### Uniaxial stress of CaAgO2 (Cmme) as a function of strain along [001] under uniaxial stress

This part of the data set records a search for the strain along [001] under uniaxial stress that brings the uniaxial stress of CaAgO2 (Cmme) to 1.37 GPa, to within 0.30 GPa, using calculations with PBEsol in VASP. Because runs are possible only at -2.4, -1.2, +1.2 and +2.4 %, any setting outside this list lies beyond what the data set can address.

At −2.4 %, the starting point, the calculation yields −2.82 GPa.

The result up to here was too low. Given that more stretching needs more tensile stress, the appropriate next setting was −1.2 %, and it gave −1.38 GPa.

A linear estimate from the last two runs places the target near +1.1 %, so the next run is made at the nearest available setting, +1.2 %. It yields 1.33 GPa.

The result falls within the tolerance around the target 1.37 GPa, which ended the search after three runs.